Which crystal, of 12 films with (100) faces, reaches an electron affinity of 6.86 eV, within 0.10 eV? Candidates are calculated singly with revPBE+D3(BJ) in CP2K. The crystal structures were relaxed beforehand with PBEsol.

Known values of the band gap, from earlier calculations:

| candidate | crystal structure | film | band gap (eV) |
|---|---|---|---|
| La2AlGaO6(100) | I4/m | 8.1 Å | 3.32 |
| AlIn2BN4(100) | I-4 | 11.4 Å | 0.37 |
| ZnGeN2(100) | Pna2_1 | 5.4 Å | 1.59 |
| Ga2InN3(100) | Cmc2_1 | 9.9 Å | 1.35 |
| SiSn(100) | Imm2 | 8.4 Å, H-capped | 1.20 |
| K2HgO2(100) | I4/mmm | 3.9 Å | 1.75 |
| AlInBAs3(100) | Imm2 | 3.8 Å | 0.61 |
| Si2GeC(100) | Pmn2_1 | 8.5 Å | 0.36 |
| MgSiO3(100) | C2/m | 20.7 Å | 3.24 |
| AlIn2Cu3O6(100) | C2/m | 14.1 Å | 0.20 |
| Ga2O3(100) | C2/m | 6.0 Å | 2.36 |
| SiGeO4(100) | Pmn2_1 | 4.2 Å | 0.24 |

Among films with (100) faces, a larger band gap has mostly gone with a smaller electron affinity in earlier results. The choice follows this trend. SiSn(100) comes first. Its electron affinity is 3.20 eV. Since the value is too low, SiGeO4(100) is tried next for its smaller band gap of 0.24 eV. It gives 6.90 eV. That matches 6.86 eV within the tolerance. The search stops after two runs.